Among 16 crystals of space group Cm, we look for one with a transverse speed of sound of 4.4 km/s within 0.1 km/s, calculating candidates one at a time with PET-OMAD-S in UPET. From earlier calculations, the candidates have the following mean nearest-neighbour distances.

| candidate | mean nearest-neighbour distance (Å) |
|---|---|
| AlIn5Sb4As2 | 2.6615 |
| Al8In2Sb5P5 | 2.4651 |
| In4Sb2AsP | 2.6452 |
| Y2ScAl8InN12 | 1.9375 |
| AlGaIn2As3P | 2.4536 |
| Ti3Mo3Si5 | 2.4361 |
| TiSn3TeSe3S4 | 2.5569 |
| Cs3RbPd2C4 | 2.1950 |
| HfTiCN | 2.1670 |
| Ga3InBi2SbP | 2.5493 |
| Ca2Mg3CdSb4 | 2.9103 |
| TaNbAs2 | 2.5953 |
| TaNbBi2 | 2.8432 |
| Al2B4Sb2AsP3 | 2.1093 |
| AlGaInAs3 | 2.4810 |
| Mg2TeSe | 2.6318 |

Previous results for crystals of space group Cm link a larger mean nearest-neighbour distance mostly to a lower transverse speed of sound, and the choice is based on this.

1. The first candidate, Al8In2Sb5P5, gives 2.7 km/s.
2. A smaller mean nearest-neighbour distance should raise the result, so Y2ScAl8InN12 (1.9375 Å) is calculated next, giving 4.4 km/s.

This crystal matches the target of 4.4 km/s within tolerance and is the one sought, found after two runs.